The aim is the strain along [11-20] under uniaxial stress at which MgZnSe2 (P3m1) has a volume per atom of 25.96 Å³, to within 0.01 Å³. Calculations use PBE in SIESTA. Only the settings 0, +0.75, +1.5 and +2.25 % are available for calculation, and no values in between can be run.

First, 0 %: the run gives 25.82 Å³. It is known that stretching a crystal usually gives it more volume. Because the current value is too low, the next run used +1.5 % and obtained 25.96 Å³. This is within the tolerance. The search is complete after two runs.